Tuning the mean nearest-neighbour distance of MgCu2SiO4 (P-3m1) by pressure

The aim was to find the pressure at which MgCu2SiO4 (P-3m1) attained a mean nearest-neighbour distance of 1.842 Å within 0.001 Å. Calculations were performed with PBE in VASP. Only the settings 0, 3, 6 and 9 GPa were available for the calculations.

We started at 0 GPa and obtained 1.862 Å.
The next step followed from the fact that pressure usually brings the atoms closer together. Given that the value so far was too high, 6 GPa was evaluated and produced 1.842 Å.
The target of 1.842 Å was thus met within the tolerance, and no further runs were made.